This study searches for the biaxial strain in the (001) plane that brings the minimum optical phonon frequency of Si2GeSn (Pmm2) to 64 cm⁻¹, to within 1 cm⁻¹, using GFN1-xTB calculations in tblite 0.8.0. Only the settings 0, +1.5, +3 and +4.5 % were available for the runs.

The search begins at 0 %, with a result of 57 cm⁻¹. The opening run sat at one end of the available settings, and the value it produced was too low. The remaining candidates all lie on one side, so +1.5 % comes next. Its result is 61 cm⁻¹.

A straight line through the last two runs reaches the target at about +2.6 %. The nearest available setting is +3 %, which gives 64 cm⁻¹. Since this falls within the tolerance, the search is finished.

The runs discussed above are summarized below, listed in the sequence in which they were made.

```
strain (%)	min. optical phonon at Γ (cm⁻¹)
0	57
1.5	61
3	64
```